For Bi2Se3 (single layer), we search for the biaxial strain in its plane that brings the minimum direct gap to 1.169 eV, accepting any result within 0.010 eV. All runs use PBE in CP2K. Runs are available at 0, +1, +2 and +3 % and at no other settings.

We begin at +3 % and obtain 1.033 eV. With the starting setting at the edge of what is available and its result below the target, the search can only proceed in one direction. It moves to +2 %, where the calculation returns 1.105 eV. The linear estimate from the last two runs is about +1.1 %. The nearest setting we can use is +1 %, and it gives 1.170 eV. This is within the tolerance, so the search is complete.